Target: a uniaxial stress of 8.01 GPa (tolerance 0.90 GPa) for SiC (zinc blende), adjusted through the strain along [110] under uniaxial stress. Method: EDIP, LAMMPS. Within this data set, the setting takes the values -2.4, -1.2, +1.2 and +2.4 % only.

At −1.2 %, the first calculation yields −4.74 GPa. Because more stretching needs more tensile stress and the present value is too low, setting +2.4 % was taken next. It gave 8.51 GPa.

This is within the tolerance, and the search ends after two runs. Exactly 8.01 GPa is expected at about +2.26 %, as interpolated between the runs.